The surface energy across films with (101) faces that contain oxygen and the search for a match

Our target is a surface energy of 0.602 J/m², within 0.030 J/m², among 10 films with (101) faces that contain oxygen. Candidates are calculated one at a time with SevenNet-l3i5 in SevenNet.

We start from the mean nearest-neighbour distance values of the candidates, which earlier calculations have already provided.

| candidate | crystal structure | film | mean nearest-neighbour distance (Å) |
|---|---|---|---|
| Ba3In2O6(101) | I4/mmm | 8.2 Å | 2.27 |
| TiO2(101) | P4_2/mnm | 5.0 Å | 1.81 |
| MgTaNbO6(101) | P-42_1m | 8.4 Å | 1.92 |
| SnO2(101) | rutile | 8.0 Å | 2.05 |
| HfO2(101) | P4_2/nmc | 5.8 Å | 2.06 |
| CuO(101) | P4_2/mmc | 10.1 Å | 1.89 |
| Bi2SeO2(101) | I4/mmm | 7.4 Å | 2.35 |
| HfTaO4(101) | P4/mmm | 8.6 Å | 2.08 |
| Bi2TeO2(101) | I4/mmm | 3.8 Å | 2.37 |
| La2TeO2(101) | I4/mmm | 7.9 Å | 2.50 |

Earlier work on films with (101) faces that contain oxygen shows that their mean nearest-neighbour distance and surface energy mostly move in opposite directions: a larger mean nearest-neighbour distance tends to mean a lower surface energy. This informs our choice. Calculating MgTaNbO6(101) first, we find a surface energy of 0.976 J/m². Since the value is too high, the next candidate should have a larger mean nearest-neighbour distance. We chose Ba3In2O6(101), with 2.27 Å, and found 0.591 J/m². The result falls within the tolerance, so this is the crystal the search was after.